A target elastic constant C33 among crystals that contain tantalum

Among 9 crystals that contain tantalum, the aim is to find one with an elastic constant C33 of 273.7 GPa, within 20.0 GPa, calculating one candidate at a time with MACE-MPA-0 in MACE.

The table below lists the volume per atom of each candidate, taken from earlier calculations.

```
candidate    structure  volume per atom (Å³)
Ta3CrN4           R-3m                10.221
TiTa3VC5          I4mm                10.617
HfTaNbC3          P3m1                11.637
LaScTaNbO8         I-4                12.943
Sr3Ta2SnO9      P4/mmm                13.650
TaNbWP3           P3m1                15.037
Ta3Nb3As4C2      P-3m1                15.506
NaMg14Ta         P-6m2                22.467
HfTaNbN3          I4mm                11.305
```

As earlier results for crystals that contain tantalum show, those with a larger volume per atom tend to have a lower elastic constant C33, which serves as a guide in choosing candidates. For Ta3CrN4, the first candidate, the elastic constant C33 comes out as 375.6 GPa. Next comes HfTaNbC3, chosen for its larger volume per atom of 11.637 Å³ because the last result was too high, and it yields 590.9 GPa. The result for HfTaNbC3 moved away from the target, against the rule of thumb, so volume per atom is not all that counts. The search continues. Since the value is too high, a crystal with a larger volume per atom is chosen next. This is Ta3Nb3As4C2, with 15.506 Å³, and it gives 267.8 GPa. The tolerance is satisfied, which identifies this crystal as the one the search was looking for.